Screening crystals that contain zirconium by their linear thermal expansion coefficient at 300 K

In this example we ask which of 11 crystals that contain zirconium has a linear thermal expansion coefficient at 300 K of 12.5 ×10⁻⁶/K, within 0.1 ×10⁻⁶/K. The linear thermal expansion coefficient at 300 K is calculated for one candidate at a time, using PBEsol in Quantum ESPRESSO 7.5.

For each candidate, the shear modulus is known from earlier calculations and is shown below.

```
candidate    structure  shear modulus (GPa)
ZrHfC2          P4/mmm                181.3
ZrNbC2          P4/mmm                198.8
ScZrRu2         P4/mmm                 81.4
ZrHfSi2O8        I-4m2                105.4
Zr2CO             R-3m                122.9
ZrHf2C2N          I4mm                198.9
ZrInAu2        Heusler                 31.7
ZrMo2      cubic Laves                 60.0
ZrCdO3             R-3                 45.2
Zr2CN             R-3m                181.9
ZrHf2B6           R-3m                248.6
```

Earlier results for crystals that contain zirconium show that those with a higher shear modulus mostly have a smaller linear thermal expansion coefficient at 300 K. We use this trend to guide our choice. To begin with, we calculate Zr2CN and find a linear thermal expansion coefficient at 300 K of 5.8 ×10⁻⁶/K. The result lies below the target. We therefore turn to ZrInAu2, which has a lower shear modulus of 31.7 GPa, and obtain 12.5 ×10⁻⁶/K. This crystal therefore meets the target of 12.5 ×10⁻⁶/K, and the search is complete. It took two runs.